A survey of manganese-doped crystals that contain aluminium in pursuit of a target change in volume per atom

The task is to find, among 11 manganese-doped crystals that contain aluminium, one whose change in volume per atom equals −0.85 % to within 0.08 %. Candidates are calculated one after another with PBEsol, using VASP. The table below lists the candidates together with their distance to the site's neighbours, as obtained in earlier calculations.

```
candidate	crystal structure	defect	mean distance to neighbours (Å)
Ti4Nb3Al9	P4/mmm	Mn-doped, cell of 32 atoms	2.7750
TaAlNiAg	F-43m	Mn-doped, cell of 32 atoms	2.6750
TaNbAlCo	F-43m	Mn-doped, cell of 32 atoms	2.5543
ZnAl4Ni	I422	Mn-doped, cell of 24 atoms	2.5340
TaAlFe2	Heusler	Mn-doped, cell of 32 atoms	2.5295
Al3Rh	Cu3Au type	Mn-doped, cell of 32 atoms	2.6933
AlTlS2	P6_3/mmc	Mn-doped, cell of 32 atoms	2.4088
Al2Ga3InN6	P3m1	Mn-doped, cell of 36 atoms	1.9927
BaAl9Fe2	P6/mmm	Mn-doped, cell of 24 atoms	2.4705
AlCoCu2	P4mm	Mn-doped, cell of 32 atoms	2.6312
Ti3Al	P6_3/mmc	Mn-doped, cell of 24 atoms	2.7875
```

In manganese-doped crystals that contain aluminium, as earlier calculations show, a larger distance to the site's neighbours mostly coincides with a smaller change in volume per atom. The search takes this tendency as its guide.

The first candidate is Mn-doped Al2Ga3InN6, whose change in volume per atom comes out as 0.51 %.

Too high, then. Moving to a larger distance to the site's neighbours leads to Mn-doped BaAl9Fe2 (2.4705 Å), for which the calculation returns 0.68 %.

Contrary to expectation, Mn-doped BaAl9Fe2 lies further from the target. The distance to the site's neighbours alone does not decide the outcome, and the search goes on. With the value above the target, Mn-doped Ti3Al is chosen for its larger distance to the site's neighbours of 2.7875 Å. Its result is −1.54 %.

The target should lie near a distance to the site's neighbours of 2.6890 Å, by a straight line through the last two results. Mn-doped Al3Rh has 2.6933 Å, the nearest value left. The calculation gives −0.27 %.

Linear estimation gives a distance to the site's neighbours of about 2.7363 Å for the target. Among the candidates left, Mn-doped Ti4Nb3Al9 lies nearest at 2.7750 Å, and its result is −0.88 %.

With this value close to −0.85 %, the search has found its crystal after five runs.